Volume per atom of Cu3Au (Cu3Au type) as a function of pressure

For Cu3Au (Cu3Au type), which pressure gives a volume per atom of 12.142 Å³? Within 0.040 Å³ is close enough. Calculations with SCAN in VASP will tell. Runs are only possible at 0, 4, 8 and 12 GPa.

A first calculation at 8 GPa gives 12.244 Å³.

The result so far is too high. Physics gives a guide here: pressure lowers the volume per atom. Following it, we choose 12 GPa and obtain 12.028 Å³. Settings 8 GPa and 12 GPa sit next to each other. Their results lie either side of 12.142 Å³. Neither falls within the tolerance. The best available is 8 GPa, at 12.244 Å³. Drawing a line between the two results gives about 9.9 GPa.